Choice of share of Si replaced by Ge to reach a specified lattice parameter a for HfTi3Si4 (Pm)

Using GPAW with PBE, a series of runs is made to locate the share of Si replaced by Ge at which the lattice parameter a of HfTi3Si4 (Pm) matches 5.0853 Å to within 0.0020 Å. Runs may be carried out at 0, 6.25, 12.5 and 25 %, and at no other settings.

The first run, at 12.5 %, gives 5.1022 Å.

Too high so far. A second run, needed to establish the direction, is made at 6.25 % and returns 5.0934 Å.

A straight line through the last two runs reaches the target at about 0.5 %. The nearest available setting is 0 %, which gives 5.0844 Å.

With this the target of 5.0853 Å is met to within tolerance, and no further runs are needed.

The runs described above are listed in the table below in the order in which they were carried out.

```
share replaced (%)   a (Å)
12.5                5.1022
6.25                5.0934
0                   5.0844
```